Finding the pressure that gives ZrHfSi2O8 (Amm2) the wanted volume per atom

We want to find the pressure at which ZrHfSi2O8 (Amm2) has a volume per atom of 10.52 Å³, within 0.05 Å³. The runs are done with PET-OMat-S+D3(BJ) in UPET. Keep in mind that calculations are available only at 0, 1.5, 3 and 6 GPa, so the answer has to be one of these settings.

The first run, at 0 GPa, gives 11.13 Å³.

So far the result is too high. Recall that pressure lowers the volume per atom. Following that, we try 1.5 GPa next and obtain 10.78 Å³.

A linear estimate from the last two points puts the target near 2.6 GPa. We take the closest setting, 3 GPa, and obtain 10.52 Å³.

This meets the target of 10.52 Å³ within the tolerance, so no further runs are needed.